Search among 10 crystals of space group R-3m for a transverse speed of sound of 2.11 km/s within 0.10 km/s, calculating one candidate at a time with PET-OMat-S in UPET. Earlier calculations give the mean nearest-neighbour distance of each candidate:

\begin{tabular}{lr}
\hline
candidate & mean nearest-neighbour distance (Å) \\
\hline
SiSn4 & 2.7284 \\
Cu2SbBr & 2.7051 \\
La2Ag17 & 2.8750 \\
Sc3Al4GaN8 & 2.1005 \\
In2SbP & 2.8553 \\
NiPdSi4 & 2.3853 \\
NbAlC2 & 2.1922 \\
Ti2Ni3S2 & 2.3055 \\
Sn8Te4SeS3 & 3.0228 \\
AlFe2Sn & 2.5173 \\
\hline
\end{tabular}

For crystals of space group R-3m, earlier results link a larger mean nearest-neighbour distance mostly to a lower transverse speed of sound, which guides the next choice.

NbAlC2 first: 4.82 km/s. The result is too high, so In2SbP follows, its mean nearest-neighbour distance larger at 2.8553 Å. Result 1.72 km/s. The last two results, joined by a straight line, reach the target at a mean nearest-neighbour distance of approximately 2.7719 Å. The next candidate is therefore SiSn4 (2.7284 Å), giving 2.14 km/s. This crystal lies within tolerance of the target, and the search is complete.